### Tuning the band gap of ScN (rock salt) by thickness of a film with (001) faces

I wanted to find the thickness of a film with (001) faces at which ScN (rock salt) had a band gap of 0.382 eV, to within 0.030 eV, and ran r2SCAN calculations in VASP to find it. The structures were not relaxed in these runs, as that had already been done with PBEsol. Runs were possible at 4.5, 6.7, 8.9 and 11.2 Å and at no other settings.

The first run, at 11.2 Å, gave 0.326 eV.

The result from the first run, made at an end setting, was too low. Because no setting existed past that end, the search could only continue in one direction, and 8.9 Å gave 0.394 eV.

Since that was close enough to 0.382 eV, no further runs were needed.